**Dependence of the minimum direct gap of ScNbO4 (Cmmm) on biaxial strain in the (010) plane**

At which biaxial strain in the (010) plane does the minimum direct gap of ScNbO4 (Cmmm) come to 2.17 eV, within a tolerance of 0.01 eV? This is established through calculations with PBEsol using CP2K 2026.2. Prior to these calculations, the structures were relaxed with PBE. Only the settings -2.4, -1.2, 0, +1.2 and +2.4 % are accessible to calculation.

An initial calculation at 0 % yields 2.12 eV. The result lies below the target. Since one run alone does not show which way to go, a further calculation follows at +2.4 %. It yields 2.04 eV. A straight line fitted to the last two values meets the target at approximately -1.5 %. The run at -1.2 %, the setting closest to this estimate, returns 2.15 eV. A linear estimate based on the last two results places the target near -1.9 %. The run is therefore made at -2.4 %, the closest available setting, and yields 2.17 eV. The target is thereby reached within the tolerance, and the search closes after four runs.